The aim is a band gap of 0.96 eV for HfPtS4 (P2/m), within 0.01 eV. The biaxial strain in the (100) plane required is searched for with LAK in VASP 6.6.1. The geometries were taken from an earlier relaxation with PBE+D3(BJ). No settings other than -0.75, 0, +0.75 and +1.5 % were considered in the runs.

At 0 %, the first run yields 1.07 eV.
With the value too high and only one run available, the direction is unknown. A second run is therefore made at +0.75 %, giving 1.02 eV.
A linear estimate from the last two runs places the target at about +1.65 %, so the nearest available setting, +1.5 %, is used. It gives 0.96 eV.
The target is thus met within the tolerance after three runs.